This workflow searches 16 crystals of space group Fd-3m for a longitudinal speed of sound of 4.944 km/s, accepting results within 0.200 km/s. Each candidate is calculated in turn with SevenNet-l3i5 in SevenNet.

The mean atomic mass of each candidate is already known and is listed below.

```json
[
  {"candidate": "TiO2", "mean atomic mass (u)": 27},
  {"candidate": "SnO2", "mean atomic mass (u)": 50},
  {"candidate": "Sc2Hf2O7", "mean atomic mass (u)": 51},
  {"candidate": "LiReO4", "mean atomic mass (u)": 43},
  {"candidate": "La2Mn2O7", "mean atomic mass (u)": 45},
  {"candidate": "Cd2Ru2O7", "mean atomic mass (u)": 49},
  {"candidate": "Sr2NF", "mean atomic mass (u)": 52},
  {"candidate": "SnSe2", "mean atomic mass (u)": 92},
  {"candidate": "SnS2", "mean atomic mass (u)": 61},
  {"candidate": "Sc2Zr2O7", "mean atomic mass (u)": 35},
  {"candidate": "Lu2Mn2O7", "mean atomic mass (u)": 52},
  {"candidate": "NiPd", "mean atomic mass (u)": 83},
  {"candidate": "Sc2Sn2O7", "mean atomic mass (u)": 40},
  {"candidate": "Sc2Ti2O7", "mean atomic mass (u)": 27},
  {"candidate": "CoRh", "mean atomic mass (u)": 81},
  {"candidate": "SnTe2", "mean atomic mass (u)": 125}
]
```

Earlier results for crystals of space group Fd-3m show that those with a higher mean atomic mass mostly have a lower longitudinal speed of sound, and this guides the choice of the next candidate.

1. We begin with Sc2Zr2O7, which gives 7.366 km/s.
2. As the value exceeds the target, a crystal with a higher mean atomic mass is chosen next. This is CoRh, at 81 u, and the result is 5.078 km/s.

The value is close enough to 4.944 km/s, so this is the crystal required.